The aim here is to find which of 8 crystals of space group Pbcm has an effective electron mass of 0.80 mₑ within 0.03 mₑ, calculating the effective electron mass with PBEsol in VASP 6.6.1 for one candidate at a time. The following table gathers the minimum direct gap of the candidates, taken from earlier calculations.

| candidate | minimum direct gap (eV) |
|---|---|
| CsCSN | 4.002 |
| KTeCN | 2.700 |
| NbTlO3 | 2.904 |
| KSeCN | 3.648 |
| NaHO | 3.397 |
| NaHSe | 2.205 |
| NaHS | 3.005 |
| NaCSN | 4.129 |

Earlier results for crystals of space group Pbcm show that those with a larger minimum direct gap mostly have a larger effective electron mass, and this guided the choice of candidates.

Starting with NaCSN, the calculation yields 1.24 mₑ.

Since the result lies above the target, the next candidate has a smaller minimum direct gap. It is NaHO, at 3.397 eV, and it gives 0.43 mₑ.

The two most recent results, joined by a straight line, point to a minimum direct gap near 3.731 eV, and KSeCN, with 3.648 eV the closest of those left, gives 0.81 mₑ.

This is the crystal the search was looking for, so no further candidates were examined.